Which of 11 crystals that contain tellurium has a minimum direct gap of 1.9 eV, to within 0.1 eV? To answer this, candidates are calculated one after another with PBEsol, using Quantum ESPRESSO 7.5.

The table below gives the known mean atomic mass for every candidate.

```
candidate	structure	mean atomic mass (u)
Mg3Te2S	P3m1	60.0
Pb4TeS3	Cm	131.6
CdPbTeSe	P3m1	131.5
TeSe5	P1	87.1
Mg3HgTe3Se	R3m	91.9
KScTe2	R-3m	84.8
NbCu3Te3Se	R3m	93.2
GePb4TeSe4	R3m	134.5
La2TeS2	I4/mmm	93.9
Mg5TeSeS3	Imm2	42.4
B2Te5	I4/m	94.2
```

Among crystals that contain tellurium, earlier results indicate that a higher mean atomic mass mostly goes with a smaller minimum direct gap. The selection of candidates is guided accordingly. The search started from KScTe2, for which the calculated minimum direct gap is 1.2 eV. The result lies below the target. Accordingly, Mg5TeSeS3 was selected, whose mean atomic mass of 42.4 u is lower. Its calculation yielded 1.9 eV. This crystal is therefore the one sought, and the search is concluded after two runs.